Which of 8 crystals of space group P-3m1 has a density of 5.147 g/cm³, within 0.200 g/cm³? We calculate the density with r2SCAN in the unnamed code, one candidate after another.

The table below lists the known mean atomic mass of every candidate.

\begin{tabular}{lr}
\hline
candidate & mean atomic mass (u) \\
\hline
K2TiF6 & 27 \\
CrTe2 & 102 \\
Ga2Si3 & 45 \\
Al2O3 & 20 \\
AlNi2 & 48 \\
In2O3 & 56 \\
Ga2O3 & 37 \\
SrAl2H2 & 29 \\
\hline
\end{tabular}

For crystals of space group P-3m1, earlier results link a higher mean atomic mass to a mostly higher density, and the search relies on this link.

We begin with SrAl2H2, which gives 2.848 g/cm³.

Since the result is too low, the next candidate has a higher mean atomic mass. We choose In2O3 (56 u) and obtain 7.467 g/cm³.

A linear estimate from the last two results places the target near a mean atomic mass of 42 u. The nearest remaining candidate is Ga2Si3 (45 u), which yields 4.074 g/cm³.

The last two results, joined by a straight line, point to a mean atomic mass of about 48 u. Among the candidates left, AlNi2 with 48 u is nearest, and its result is 7.123 g/cm³.

None of the untried candidates has a mean atomic mass between 45 u and 48 u, the range in which the results so far and the search rule place the wanted crystal. The search therefore ends after four runs without finding it. The closest value belongs to Ga2Si3, at 4.074 g/cm³.